# Targeting a specified lattice parameter b in Ga3In4Sb4As3 (Cm) through control of pressure

The question addressed is which pressure brings the lattice parameter b of Ga3In4Sb4As3 (Cm) to 4.2931 Å, within 0.0050 Å. Answers are obtained from PBEsol calculations carried out in VASP. Calculations are available only at the following settings: 0, 1.5, 3 and 4.5 GPa.

A first calculation is made at 0 GPa and returns 4.3678 Å. The result up to this point is too high. Given that pressure usually shortens the lattice parameters, the setting 1.5 GPa is examined next. It gives 4.3281 Å. A linear estimate from the last two runs places the target near 2.8 GPa. The closest setting available is 3 GPa, which yields 4.2931 Å. This value satisfies the tolerance, and the search therefore ends.